Target: minimum direct gap of SiGe (zinc blende) at 1.139 eV ± 0.070 eV. Variable: thickness of a hydrogen-capped film with (110) faces. Method WC, program SIESTA. Geometry from a prior relaxation with PBE. Runs are available only at 4, 9.9, 15.9 and 21.8 Å.

Start at 21.8 Å. Result: 0.818 eV.

Result of the first run is below the target. That run already sat at the limit of the range, so the search can only move one way. 9.9 Å gives 1.104 eV. This is within the tolerance around the target of 1.139 eV, so the search ends here after two runs.